At which biaxial strain in the (0001) plane does the maximum zone-centre phonon frequency without LO shift of GaIn3Se3S (P3m1) equal 296 cm⁻¹, within 2 cm⁻¹? Calculations with PBE+D3(BJ) in GPAW 26.7.0 settle it. Settings are fixed in advance. They are -4.5, -3, -1.5 and 0 %, and runs are possible at these only.

The first run is at 0 %. It gives 272 cm⁻¹. No setting lies past the one used first. That first value was too low. The search can therefore move in one direction only. It moves to -1.5 %, which gives 282 cm⁻¹. The last two runs define a straight line. It meets the target near -3.6 %. The run is made at -3 %, the nearest setting, and gives 292 cm⁻¹. The change helped but was not enough. A run further on, at -4.5 %, gives 302 cm⁻¹. -4.5 % and -3 % are neighbouring settings. The target of 296 cm⁻¹ lies between their results. Neither result is within the tolerance. The closest is -3 %, at 292 cm⁻¹. A straight line between the two results reaches the target at about -3.6 %.

This table repeats each run described above. The rows keep the original order.

```
strain (%)	max. phonon at Γ, no LO shift (cm⁻¹)
0	272
-1.5	282
-3	292
-4.5	302
```